This section determines the pressure at which the lattice parameter c of MgCdS2 (P3m1) equals 6.32 Å to within 0.01 Å, using WC calculations in SIESTA. The set of settings at which runs are possible is limited to 0, 2, 4 and 8 GPa.

The search begins at 0 GPa, where the value is 6.58 Å. The current value is too high. It is known that pressure usually shortens the lattice parameters. The search therefore moves to 2 GPa, which yields 6.51 Å. A straight line through the last two runs reaches the target at about 7.4 GPa. The nearest available setting, 8 GPa, gives 6.32 Å. The result is within the tolerance, so the search is complete after three runs.